Screening of crystals that contain tantalum by mean nearest-neighbour distance

The question is which of 15 crystals that contain tantalum has a mean nearest-neighbour distance of 2.1819 Å, within 0.0400 Å. Candidates were calculated one after another with PBE using VASP.

For all candidates, the mean atomic mass is known in advance, as listed below.

| candidate | structure | mean atomic mass (u) |
|---|---|---|
| TaZn2Ru | Heusler | 103 |
| Ti3TaSi4 | Fmmm | 55 |
| LuTaSi2O8 | I-4m2 | 45 |
| TaGeSnC | Pmm2 | 96 |
| Ta2Nb3N5 | C2 | 71 |
| NaLiTa2Se6 | R3 | 87 |
| TaNbMo2 | P2/m | 116 |
| Ta2NbWO8 | C2/m | 64 |
| TaWMo2 | Heusler | 139 |
| ScTa2FeO8 | Imm2 | 49 |
| Ta2Nb2VMoN6 | P-6 | 65 |
| TaNb2VO8 | Cmmm | 45 |
| K6TaNbO16 | C2 | 32 |
| Ta5NbC6 | Cmmm | 89 |
| Ta3NbAs6P2 | Cm | 96 |

Among crystals that contain tantalum, a higher mean atomic mass has been found in earlier results to go mostly with a larger mean nearest-neighbour distance, and the choice of candidates was guided accordingly.

For TaNb2VO8, the first candidate, the calculation gave 2.0063 Å.

As the value fell short of the target, Ta2NbWO8, whose mean atomic mass is higher at 64 u, was calculated next and gave 2.0188 Å.

This result is too low, so a candidate with a higher mean atomic mass was taken next: Ta2Nb3N5, with a mean atomic mass of 71 u. It gave 2.2303 Å.

The two most recent results, joined by a straight line, point to a mean atomic mass of roughly 69 u. Ta2Nb2VMoN6, with 65 u, is the nearest remaining candidate, and its calculation gave 2.0672 Å.

The search for a crystal with a target of 2.1819 Å ended without success. It was inferred from the results and from the guiding rule that the mean atomic mass of such a crystal should lie between 65 u and 71 u. No untried candidate was available in this range, and the closest result recorded was Ta2Nb3N5's, at 2.2303 Å.